Searching among films that contain tellurium for a given ionisation energy

The search concerns 11 films that contain tellurium. The aim is to find one with an ionisation energy of 5.06 eV ± 0.06 eV, calculating the candidates one at a time with r2SCAN in VASP 6.6.1. Relaxation of the structures was done separately, with PBEsol, before the present calculations. The band gap of each candidate is known from earlier calculations and is listed below.

| candidate | crystal structure | film | band gap (eV) |
|---|---|---|---|
| MgHgTeSe(11-20) | R3m | 6.7 Å | 1.72 |
| MgZnTe2(11-20) | R3m | 11.0 Å | 2.47 |
| GeSnTe2(110) | P4/mmm | 12.2 Å | 0.33 |
| Te8Se(100) | C2 | 14.8 Å | 0.66 |
| MgCdTe2(110) | I-42d | 9.1 Å | 2.53 |
| InTe(101) | I4/mcm | 8.1 Å | 0.31 |
| Hg2TeSe(110) | – | 9 Å, Te at the surface | 0.72 |
| Mg3TeSeS(100) | Imm2 | 10.7 Å | 2.65 |
| Zn4TeS3(11-20) | P3m1 | 5.9 Å | 2.56 |
| TeS2(10-11) | – | 10 Å, S at the surface | 0.46 |
| MgCd3Te2S2(11-20) | R3m | 4.3 Å | 2.67 |

In earlier results for films that contain tellurium, the band gap and the ionisation energy mostly rise together: a larger band gap comes with a higher ionisation energy. The search uses this.

Starting with InTe(101), the result is 4.31 eV.

To raise the value, a candidate with a larger band gap is taken: MgHgTeSe(11-20), at 1.72 eV. The result is 5.58 eV.

A value above the target calls for a smaller band gap. The choice is Hg2TeSe(110), whose band gap is 0.72 eV, and its result is 4.97 eV.

The search yields no result. By the rule of the search and the values obtained so far, the required band gap is between 0.72 eV and 1.72 eV. The candidates not yet tried all fall outside this range. The closest value, 4.97 eV, belongs to Hg2TeSe(110).